Using rev-vdW-DF2 in Quantum ESPRESSO, we calculate the minimum direct gap of 13 crystals of three elements one by one until one comes within 0.1 eV of 1.1 eV.

The table below lists the formation energy for each candidate, as found in earlier calculations.

| candidate | structure | formation energy (eV/atom) |
|---|---|---|
| SnPbI4 | P2/m | -0.8708 |
| AlB2N3 | Amm2 | -1.0219 |
| B3AsN2 | P-6m2 | 0.4451 |
| W3Se2S4 | Cm | -0.8238 |
| B3SbN2 | R32 | -0.3650 |
| MoTeS | Pm | -0.5952 |
| Sn2TeSe | P2_1/m | -0.3702 |
| Ga4TeSe3 | P3m1 | -0.4798 |
| In2SeS | P-3m1 | -0.5427 |
| W4Te5Se3 | Pm | -0.1952 |
| B2PN | C2/m | -0.2843 |
| InB2N3 | R-3c | -0.6071 |
| SiPbP2 | R3m | 0.0676 |

The choice is guided by a trend seen in earlier results for crystals of three elements: the ones with a higher formation energy mostly have a smaller minimum direct gap.

Starting with SiPbP2, we get 0.8 eV.

That is too low. The next candidate, W4Te5Se3, has a lower formation energy (-0.1952 eV/atom) and gives 0.9 eV.

Drawing a straight line through the last two points, the target should be near a formation energy of -0.7208 eV/atom. We take W3Se2S4 (-0.8238 eV/atom), the nearest one left, and get 1.7 eV.

From the last two results, a straight line suggests a formation energy of about -0.3524 eV/atom. Among the remaining crystals, B3SbN2 with -0.3650 eV/atom is closest. It gives 1.1 eV.

So this crystal matches within the tolerance, and the search stops here.